**Search over strain along [010] under uniaxial stress for a wanted band gap in LaLuO3 (C2/m)**

Goal: the strain along [010] under uniaxial stress at which LaLuO3 (C2/m) has a band gap of 3.94 eV, within 0.01 eV. Calculations with PBE in Quantum ESPRESSO. Runs are possible only at -1.5, -0.75, 0, +0.75 and +1.5 %.

At 0 % the result is 3.89 eV. Below target, direction unknown. Second run at -0.75 %: 3.86 eV. The last two points, joined by a straight line, give about +1.25 %. Closest available is +1.5 %, giving 3.94 eV. The target of 3.94 eV is met within tolerance, so the search stops here.